Search over biaxial strain in the (11-20) plane for a target density of AlGaIn2Sb4 (P3m1)

For AlGaIn2Sb4 (P3m1), the question was at which biaxial strain in the (11-20) plane its density would equal 5.308 g/cm³, within 0.010 g/cm³. It was answered with PBE calculations run in VASP. The settings open to the runs were limited to -3.6, -2.4, -1.2 and 0 %.

At -2.4 %, the first result was 5.237 g/cm³.

The value so far was too low. Since stretching a crystal usually lowers its density, the next run used -3.6 %, which gave 5.311 g/cm³. With 5.311 g/cm³ at -3.6 %, the target was met and the search stopped after two runs.